Locating the biaxial strain in the (111) plane at which CeO2 (fluorite) reached the desired density

Calculations with PBEsol in VASP were made to find at which biaxial strain in the (111) plane the density of CeO2 (fluorite) would come to 7.190 g/cm³, with a tolerance of 0.007 g/cm³. Calculations could be performed at 0, +0.5, +1 and +1.5 %, and at these settings alone.

At 0 %, the first calculation yielded 7.269 g/cm³.

So far the result had been too high. It is known that stretching a crystal usually lowers its density. The search therefore moved to +0.5 %, and this gave 7.237 g/cm³.

A straight line through the two most recent runs met the target at roughly +1.23 %. Since +1 % was the nearest available setting, it was taken next. It gave 7.205 g/cm³.

The value had moved the right way but not far enough. The next run was made further along, at +1.5 %, and gave 7.172 g/cm³.

Neither of the neighbouring settings +1 % and +1.5 % gave a result within the tolerance, although the target of 7.190 g/cm³ lay between them. Of the two, +1 % was closer, with 7.205 g/cm³. By a straight line between the results, the target corresponded to about +1.23 %.